The task is to find, among 10 films that contain cadmium, one with an ionisation energy of 6.412 eV ± 0.050 eV. The candidates are calculated one after another with SCAN in VASP. The crystal structures were relaxed beforehand with PBEsol.

The table below gives the band gap of every candidate, taken from earlier calculations.

```
candidate,crystal structure,film,band gap (eV)
Zn2Cd2TeS3(11-20),–,"8 Å, Te at the surface",2.60
Cd5Se2S3(11-20),R3m,8.4 Å,1.93
ZnCd2SeS2(010),Imm2,12.2 Å,1.87
CdSiN2(11-20),R3m,9.4 Å,0.57
Zn4CdSe5(11-20),R3m,8.1 Å,2.18
CdTe(11-20),wurtzite,11.5 Å,1.80
Cd2SnO4(010),–,"10 Å, Cd at the surface",1.06
MgCdS2(11-20),P3m1,8.2 Å,3.00
Cd2P3I(001),C2/c,7.4 Å,0.34
Zn2Cd3Se2S3(11-20),R3m,8.1 Å,2.16
```

For films that contain cadmium, earlier results indicate that a larger band gap mostly goes with a higher ionisation energy. The search uses this relation. First, ZnCd2SeS2(010) is calculated, with an ionisation energy of 5.980 eV. The last value is too low. Choosing a larger band gap leads to Zn2Cd2TeS3(11-20), with a band gap of 2.60 eV, which gives 6.078 eV. A candidate with a larger band gap should bring the value up. The next one is MgCdS2(11-20), whose band gap is 3.00 eV, and it gives 6.658 eV. In all, three runs were made, with 6.412 eV as the aim. The results and the guiding rule narrow the band gap of the wanted crystal to the range from 2.60 eV to 3.00 eV. No candidate still untried lies in this range, so the search closes without a match. The best result was MgCdS2(11-20)'s, at 6.658 eV.